At what share of S replaced by Te does the volume per atom of SnS (Pnma) reach 27.8 Å³, to within 0.8 Å³? We answer this with calculations using r2SCAN+rVV10 in VASP 6.6.1. The set of available settings is limited to 0, 12.5, 62.5, 75 and 100 %.

The first calculation is made at 12.5 % and gives 25.9 Å³.

The value is too low. A second run, at 62.5 %, is needed to see which direction helps, and it gives 29.9 Å³.

Between 12.5 % and 62.5 % the result passes through 27.8 Å³, but neither setting gives a value within the tolerance. The nearer one is 12.5 %, with 25.9 Å³. On a straight line between the two results, the target would sit at approximately 36 %.